Finding a crystal with a given formation energy among crystals of space group C2/m that contain tungsten

The task: find one of 13 crystals of space group C2/m that contain tungsten whose formation energy is −0.2835 eV/atom, within 0.0200 eV/atom. We calculate candidates one by one with PBEsol in GPAW.

Earlier calculations give the volume per atom of each candidate. The table lists them.

| candidate | volume per atom (Å³) |
|---|---|
| W2As3 | 17.089 |
| Ta2W3 | 16.346 |
| W2Mo3 | 15.463 |
| VW2Ge6 | 14.731 |
| TiTaWC3 | 10.346 |
| TiAl6W | 15.124 |
| Ta5WC6 | 10.834 |
| V2W3 | 14.652 |
| NbWSi2Ge2 | 14.650 |
| ZrW5N6 | 10.687 |
| VW3Si8 | 13.225 |
| TaW4 | 16.005 |
| Nb2W3 | 16.269 |

The choice follows a trend from earlier results for crystals of space group C2/m that contain tungsten: a larger volume per atom mostly comes with a higher formation energy.

First we calculate VW3Si8. We get −0.4662 eV/atom. The result lies below the target. The next candidate needs a larger volume per atom. We take TiAl6W (15.124 Å³) and get −0.2896 eV/atom. That matches the target of −0.2835 eV/atom, and we stop here after two runs.